For Ni3Cu5Pt2 (C2/m), we search for the strain along [100] under uniaxial stress that yields a transverse strain of -0.42 % within 0.10 %, running PBE calculations in VASP. Runs are available at -3, -1.5, +1.5 and +3 % and at no other settings.

The search starts at +3 %, where the result is -0.89 %. The search now has a value that is too low. Because a crystal that is stretched in one direction usually shrinks across it, it turns to -1.5 %, and this run produces 0.49 %. The linear estimate from the last two runs points to about +1.5 %. We run the nearest available setting, +1.5 %, and obtain -0.46 %. This is within the tolerance of the target value, so the search ends.